We want the biaxial strain in the (001) plane that brings the volume per atom of In4NiAg (I422) to 21.185 Å³. A deviation of up to 0.010 Å³ is accepted. The runs use SevenNet-0, in SevenNet 0.13.0. The available settings are -0.5, 0, +0.5 and +1 %. No others can be run.

Run one, at 0 %, returns 21.212 Å³.

The current value is too high. It is known that stretching a crystal usually gives it more volume. This points towards -0.5 %, which gives 21.150 Å³.

Settings -0.5 % and 0 % sit next to each other. Their results lie either side of 21.185 Å³. Neither falls within the tolerance. The best available is 0 %, at 21.212 Å³. Drawing a line between the two results gives about -0.22 %.